Finding the biaxial strain in the (11-20) plane that gives GaInO3 (R3c) the wanted in-plane stress

At which biaxial strain in the (11-20) plane does GaInO3 (R3c) have an in-plane stress of -5.24 GPa? We accept a deviation of 0.50 GPa. The calculations use r2SCAN in VASP. Only the settings -1.6, -0.8, +0.8 and +1.6 % can be used for the runs.

We start at -0.8 %. The result is -2.51 GPa.

So far the result is too high. We use a known fact here: more stretching needs more tensile stress. This points to -1.6 %, which gives -5.18 GPa. This is close enough to -5.24 GPa. We stop after two runs.